**Which of the crystals of three elements has the target Debye temperature?**

We look for a crystal with a Debye temperature of 295.53 K, give or take 20.00 K, among 11 crystals of three elements. The Debye temperature is computed for one candidate after another, with PBE in the unnamed code. We already have the volume per atom for all candidates from earlier calculations. Here they are:

```
candidate,structure,volume per atom (Å³)
GaInO3,P6_3/mmc,11.97
AlGa3Co4,Im-3m,11.86
GaIn3N4,P-43m,14.90
Hf3Si3N8,P-6,13.73
SrClF,P4/nmm,20.41
Hf3GeO8,C2,28.11
ZrTiC2,P4/mmm,11.72
MgCuO3,R-3,10.12
MgZnO2,P3m1,12.26
GaAlN2,P-4m2,11.20
TiGeO4,Cmmm,10.24
```

Among crystals of three elements, a larger volume per atom has mostly gone with a lower Debye temperature in earlier results. We use that to guide the choice. The search begins with Hf3GeO8. Its Debye temperature is 231.04 K. That is too low, so a crystal with a smaller volume per atom is next: SrClF, whose volume per atom is 20.41 Å³. It gives 294.90 K. That fits the target of 295.53 K, so this crystal is the answer.